## Searching crystals of space group F-43m that contain oxygen for a chosen volume per atom

We look for a volume per atom of 13.346 Å³, within 0.090 Å³, among 10 crystals of space group F-43m that contain oxygen. Each candidate is calculated separately. The method is TPSS, the program VASP. The known values of the mean atomic mass are these:

| candidate | mean atomic mass (u) |
|---|---|
| LaTiAlSnO6 | 43 |
| BaSrHfSnO6 | 62 |
| SrCaZrTiO6 | 36 |
| KNbCdWO6 | 52 |
| CaZrTiPbO6 | 48 |
| KCaNbWO6 | 45 |
| BaSrHfTiO6 | 55 |
| ZnAl4CdO8 | 30 |
| BaCaZrTiO6 | 41 |
| ZnGa4CdO8 | 42 |

For crystals of space group F-43m that contain oxygen, earlier results link mean atomic mass and volume per atom. Where the mean atomic mass is higher, the volume per atom is mostly larger too. This helps us pick candidates.

We begin with LaTiAlSnO6 and obtain 11.472 Å³. The value is below the target. Next comes BaSrHfTiO6, whose mean atomic mass is higher at 55 u. The result is 13.364 Å³. The result is close enough to 13.346 Å³, and the search stops here.